Our question: which of 15 crystals that contain germanium has a transverse speed of sound of 1.58 km/s, within 0.10 km/s? We calculate the transverse speed of sound for one candidate at a time, with SevenNet-l3i5 in SevenNet 0.13.0.

The mean atomic mass needs no new calculation. Here are the known values for all candidates.

| candidate | structure | mean atomic mass (u) |
|---|---|---|
| CaMgGe | half-Heusler | 45.7 |
| HfSi2GeO8 | P2 | 36.3 |
| SiGe | Imm2 | 50.4 |
| SiGeSn2O8 | Pm | 38.8 |
| Cu3Si2GeP6 | C2 | 42.1 |
| ZrGe5N8 | R-3m | 40.5 |
| MgZn3Ge4O12 | C2 | 35.1 |
| TiCo6SiGe5 | P6mm | 61.0 |
| TiSi2GeN4O2 | P1 | 26.5 |
| TiWGe | I4mm | 101.4 |
| Ir8Si7Ge | R3 | 112.9 |
| Ge3Sn | P-4m2 | 84.1 |
| Hf3SiGe2N8 | C2/m | 58.6 |
| CdCu2GeTe4 | Ama2 | 102.8 |
| LaRu3SiGe | P6_3/mmc | 90.5 |

Among crystals that contain germanium, a higher mean atomic mass mostly goes with a lower transverse speed of sound. This guides our choice. The first candidate is MgZn3Ge4O12. Its transverse speed of sound comes out at 2.69 km/s. Above the target, so the next candidate should have a higher mean atomic mass. TiCo6SiGe5, at 61.0 u, gives 2.97 km/s. Against expectation, TiCo6SiGe5 moved us away from the target. The mean atomic mass does not settle everything. We continue the search. Since the value exceeds the target, the next candidate should have a higher mean atomic mass. This is TiWGe, at 101.4 u, which yields 2.56 km/s. Too high, so the next pick has a higher mean atomic mass. That is Ir8Si7Ge, at 112.9 u, and it comes out at 1.60 km/s. So this is the crystal that matches the target of 1.58 km/s. The search ends.